# Looking through films with (010) faces for a given ionisation energy

Here we search among 11 films with (010) faces for one with an ionisation energy of 7.972 eV, within 0.200 eV. Each candidate is calculated in turn with r2SCAN in VASP. All structures used here had first been relaxed with PBEsol.

For each candidate, the band gap is available from previous calculations and is listed below.

| candidate | crystal structure | film | band gap (eV) |
|---|---|---|---|
| Ge3TeSeS(010) | Cm | 9.9 Å | 0.730 |
| BaCSNCl(010) | P2_1/m | 9.1 Å | 4.429 |
| K2PdO2(010) | Immm | 7.9 Å | 0.298 |
| SiGeO4(010) | Pmn2_1 | 17.3 Å | 3.774 |
| AlHO2(010) | Pnma | 4.3 Å | 4.557 |
| LuTaO4(010) | P2/c | 5.4 Å | 5.185 |
| Sr2Ca2H7Br(010) | – | 14 Å, Br at the surface | 3.590 |
| Al4SbAs2P(010) | Cm | 10.2 Å | 0.934 |
| MgZn3O4(010) | Cm | 4.9 Å | 2.323 |
| Ca2ZrSnS6(010) | P2_1/c | 10.5 Å | 1.167 |
| Nb2Te3(010) | C2/m | 3.6 Å | 0.285 |

Earlier results for films with (010) faces show that those with a larger band gap mostly have a higher ionisation energy, and we use this to guide the choice.

The first candidate is K2PdO2(010), and its ionisation energy comes out as 2.188 eV.

That is too low, so next comes a crystal with a larger band gap: LuTaO4(010), whose band gap is 5.185 eV. It gives 8.092 eV.

Its value matches the target of 7.972 eV within the tolerance, so this is the crystal the search was meant to find.